The lattice parameter a of ScNiSb (half-Heusler) is to be brought to 5.95 Å, within 0.01 Å. The required pressure is found by runs with PBEsol, done in SIESTA. No settings other than 0, 2.5, 5, 7.5 and 10 GPa can be used for the runs.

At 0 GPa, a first value of 6.02 Å is obtained.

5 GPa is chosen next. The reason is that the current value is too high and pressure usually shortens the lattice parameters. The run at 5 GPa gives 5.95 Å.

The tolerance is met, so no further runs are needed.